Mean nearest-neighbour distance of GaN (zinc blende) as a function of strain along [110] under uniaxial stress

Goal: find the strain along [110] under uniaxial stress at which the mean nearest-neighbour distance of GaN (zinc blende) reaches 1.9437 Å, within 0.0006 Å. Calculations with PBEsol in Quantum ESPRESSO are used to answer this. Available settings for the runs: -2.4, -1.6, -0.8 and 0 %, and no others.

First run at 0 %: 1.9478 Å.
With the value too high and the fact that stretching a crystal usually moves its atoms apart, -0.8 % is the next setting to run. It yields 1.9436 Å.
That is within tolerance, so the search stops here.
By interpolation, the setting for exactly 1.9437 Å is about -0.781 %.